This section looks for one among 11 films with (0001) faces that contain oxygen with an ionisation energy of 3.6 eV, within 0.1 eV. Candidates are calculated one at a time with PBEsol in GPAW 26.7.0. The following table collects known values. It lists the band gap of each candidate, as found in earlier calculations.

```
candidate        crystal structure                     film  band gap (eV)
Si5Se2O8(0001)                   –   9 Å, Se at the surface           2.38
Lu2O3(0001)                  P-3m1                   17.2 Å           3.61
InAu3O2(0001)                 R-3m                    6.8 Å           0.46
ZnSnO3(0001)                   R-3                    4.7 Å           2.55
YOF(0001)                     R-3m                   12.5 Å           4.65
MgGeO3(0001)                   R-3                   18.3 Å           3.82
Rh2O3(0001)                   R-3c                    6.9 Å           0.27
AlCoO3(0001)                   R-3                   12.9 Å           0.77
ScInO3(0001)                   R-3                   19.1 Å           2.98
Sc2Al8O15(0001)                  –  11 Å, Sc at the surface           1.98
Y2O3(0001)                       –   10 Å, Y at the surface           2.46
```

Earlier work on films with (0001) faces that contain oxygen gives a rule. A larger band gap mostly means a higher ionisation energy. The search follows this rule.

The first candidate is Sc2Al8O15(0001). Its ionisation energy comes out as 3.0 eV.

This lies below the target. A crystal with a larger band gap is tried next: Y2O3(0001), at 2.46 eV. The result is 3.6 eV.

This crystal is the one sought. The search took two runs.